We want to find the pressure that brings the isotopically pure lattice thermal conductivity at 300 K of Ba2ZnWO6 (Fm-3m) to 3.9 W/(m K), within 0.1 W/(m K). The isotopically pure lattice thermal conductivity at 300 K is calculated with PET-OMat-S, using UPET. Calculations can be run only at the following settings: 0, 2, 4 and 8 GPa.

Starting at 0 GPa, the calculation gives 3.3 W/(m K).
The starting setting sat at the edge of what is available, and the value it produced is too low. That leaves only settings on one side. Running 4 GPa next gives 4.5 W/(m K).
The straight line through the last two points crosses the target at about 2.0 GPa. Running at 2 GPa, the closest available setting, gives 3.9 W/(m K).
The value falls within the tolerance of the target, which completes the search in three runs.